### Finding the pressure that gives VCrSe4 (Imma) a target lattice parameter b

Calculations with MACE-MPA-0, done in MACE, are used to find the pressure at which the lattice parameter b of VCrSe4 (Imma) comes to 7.275 Å, within a tolerance of 0.007 Å. For reference, the available settings are 0, 0.5, 1 and 2 GPa, and no others.

We begin at 0 GPa, which gives 7.345 Å. It is known that pressure usually shortens the lattice parameters. With the current value too high, the next setting to try is 0.5 GPa, which yields 7.310 Å. A linear estimate from the last two runs puts the target near 1.00 GPa. The closest setting that can be used is 1 GPa, and it gives 7.270 Å. That is close enough to the target of 7.275 Å, and the search stops here.